Finding among crystals that contain strontium a crystal with a given volume per atom

The target is a volume per atom of 28.49 Å³, within 0.60 Å³, and the candidates are 11 crystals that contain strontium. Calculations with WC in SIESTA are run for one candidate after another.

Each candidate's mean atomic mass is already known. The table below lists these values.

| candidate | structure | mean atomic mass (u) |
|---|---|---|
| SrCaZr2O6 | I-42m | 40.6 |
| BaSrZn2O4 | Amm2 | 52.5 |
| SrHfO3 | R3m | 62.8 |
| SrSnO3 | Imma | 50.9 |
| SrO2 | I4/mmm | 39.9 |
| Sr2TiTaO6 | P4/mmm | 50.0 |
| Sr2TiNbO6 | P4/mmm | 41.2 |
| Sr2TaBiO6 | Pmm2 | 66.1 |
| Sr2TiVO6 | P4/mmm | 37.0 |
| SrCaAsBr | P4/mmm | 70.6 |
| SrS | rock salt | 59.8 |

Among crystals that contain strontium, a higher mean atomic mass has mostly gone with a larger volume per atom in earlier results. This trend guides the choice of candidates.

The first candidate is Sr2TiTaO6, with a calculated volume per atom of 12.51 Å³. Since the value is too low, a candidate with a higher mean atomic mass is chosen next. This is SrCaAsBr, whose mean atomic mass is 70.6 u, and its result is 28.59 Å³. This value matches 28.49 Å³ within the tolerance, so this crystal is the one that was looked for.